This protocol describes a search through 11 crystals of space group R3 that contain oxygen for an elastic constant C33 of 241.1 GPa, within 4.0 GPa. The candidates are calculated one by one with UPET at the PET-OMat-S level.

The table below lists the volume per atom of each candidate, known from earlier calculations.

| candidate | volume per atom (Å³) |
|---|---|
| Li2IrMoO6 | 10.2 |
| TiFe2PbO6 | 11.9 |
| ZrFe2PbO6 | 12.5 |
| Co3TeO6 | 11.1 |
| HfFe2PbO6 | 12.5 |
| AlFe3O6 | 10.1 |
| CrAg6SiO8 | 15.3 |
| V3CrO6 | 10.6 |
| BaHfTi2O6 | 12.8 |
| YV3O6 | 11.5 |
| Al2FeRuO6 | 9.9 |

Earlier results for crystals of space group R3 that contain oxygen show that those with a larger volume per atom mostly have a lower elastic constant C33. This guides the choice of the next candidate.

The first candidate is TiFe2PbO6. Its elastic constant C33 comes out as 211.0 GPa. Too low. The next candidate should have a smaller volume per atom, so we take Co3TeO6, whose volume per atom is 11.1 Å³. Result: 210.2 GPa. Contrary to the rule of thumb, Co3TeO6 took us further from the target. The volume per atom evidently does not decide everything, and the search goes on. Since we are below the target, we move to a smaller volume per atom. Li2IrMoO6, at 10.2 Å³, gives 241.3 GPa. The search is complete: this is the crystal we were after, found after three runs.